# Ca3P2 (P-3m1): setting the minimum direct gap by strain along [11-20] under uniaxial stress

Using VASP with PBEsol, runs for Ca3P2 (P-3m1) at different values of strain along [11-20] under uniaxial stress are made until the minimum direct gap comes within 0.030 eV of 1.887 eV. Only -2, -1, 0, +1 and +2 % are available as settings for the runs.

Run 1, at 0 %, comes out at 1.639 eV. Below target so far. To find out which way to go, the next run is at +1 % and gives 1.485 eV. The target should fall at about −1.6 %, going by a straight line through the last two runs. −2 % is the nearest available choice and gives 1.882 eV. This meets the tolerance. Search finished.